On the biaxial strain in the (001) plane required for a given in-plane stress of Be2C (antifluorite)

At which biaxial strain in the (001) plane does the in-plane stress of Be2C (antifluorite) come to -13.30 GPa, within 2.00 GPa? Calculations with PBEsol, carried out in GPAW, are used to answer this. The settings for which runs can be made are limited to -3, -1.5, +1.5 and +3 %. Values between or beyond these cannot be calculated.

Starting at -3 %, the calculation gives -19.94 GPa.

The result so far is too low, and since more stretching needs more tensile stress, the setting -1.5 % is the appropriate next step. It gives -9.41 GPa. Neither -3 % nor -1.5 % gives a result within the tolerance, although the target of -13.30 GPa lies between them and they are neighbours among the available settings. The nearer one is -1.5 %, with -9.41 GPa. By linear interpolation, the target would be reached at about -2.1 %.